Matching a wanted substitution energy within a set of selenium-doped crystals

We search 12 selenium-doped crystals for a substitution energy of 4.13 eV, within 0.20 eV, running PBEsol in the unnamed code for one candidate at a time. The table below lists the change in volume per atom for each candidate, taken from earlier calculations.

| candidate | crystal structure | defect | change in volume (%) |
|---|---|---|---|
| Y2C3N6 | C2/m | Se-doped, cell of 33 atoms | 4.9 |
| MnHg2S3 | I-4m2 | Se-doped, cell of 24 atoms | 1.2 |
| SbO2 | C2/c | Se-doped, cell of 36 atoms | 1.2 |
| SrS | rock salt | Se-doped, cell of 54 atoms | 0.4 |
| FeAsS | P2_1/c | Se-doped, cell of 36 atoms | 0.4 |
| MgCd2Hg2Te5 | I-4m2 | Se-doped, cell of 30 atoms | -1.2 |
| Zn2PN3 | Cmc2_1 | Se-doped, cell of 36 atoms | 4.7 |
| YGaO3 | P6_3cm | Se-doped, cell of 30 atoms | 5.0 |
| NiF2 | rutile | Se-doped, −0.8% biaxial strain in the (001) plane, cell of 24 atoms | 2.6 |
| CdHgS2 | Pna2_1 | Se-doped, cell of 32 atoms | 0.8 |
| AlIn3BiAs3 | Amm2 | Se-doped, cell of 32 atoms | -1.2 |
| BaRuO3 | P6_3/mmc | Se-doped, cell of 30 atoms | 5.1 |

Among selenium-doped crystals, a larger change in volume per atom has mostly gone with a higher substitution energy in earlier results, and this guides which candidate we try.

The first candidate is Se-doped CdHgS2, with a substitution energy of 0.10 eV. Because the result is too low, Se-doped BaRuO3 is calculated next. Its change in volume per atom of 5.1 % is larger, and it yields 4.05 eV. This is the crystal we were looking for, so the search ends here.